Which of 9 films that contain silicon has a density of states near the Fermi level of 0.392 states/eV per atom, within 0.010 states/eV per atom? To answer this, the candidates are calculated one at a time with PBE in CP2K. For each candidate, the mean nearest-neighbour distance is already known from earlier calculations. The following table gives these values.

```
candidate           crystal structure                    film  mean nearest-neighbour distance (Å)
TiNbSi4(110)                     F222                   8.3 Å                                 2.52
Pt2Si(100)                     I4/mmm                   9.8 Å                                 2.47
LaNiSi2(001)                     Cmcm                   6.2 Å                                 2.54
ZrTiNi2Si4(100)                     –  8 Å, Zr at the surface                                 2.41
Hf2Si3Ge(100)                      C2                   8.8 Å                                 2.61
RhSi(010)                      P2_1/c                   9.2 Å                                 2.40
WSiGe(110)                          –  9 Å, Ge at the surface                                 2.56
Ni2SiGe(010)                   Pmc2_1                  17.0 Å                                 2.31
CoNi2IrSi2Ge2(001)                  –  9 Å, Ir at the surface                                 2.35
```

For films that contain silicon, a larger mean nearest-neighbour distance mostly goes with a higher density of states near the Fermi level. The search uses this as a guide.

The first calculation is for TiNbSi4(110). Its density of states near the Fermi level is 0.458 states/eV per atom.

The value is too high. So the search moves to a smaller mean nearest-neighbour distance. The next candidate is Pt2Si(100) (2.47 Å), which gives 0.443 states/eV per atom.

This is too high. So the next candidate should have a smaller mean nearest-neighbour distance. It is ZrTiNi2Si4(100), with a mean nearest-neighbour distance of 2.41 Å. It gives 0.386 states/eV per atom.

This is the crystal that was looked for. The search ends here.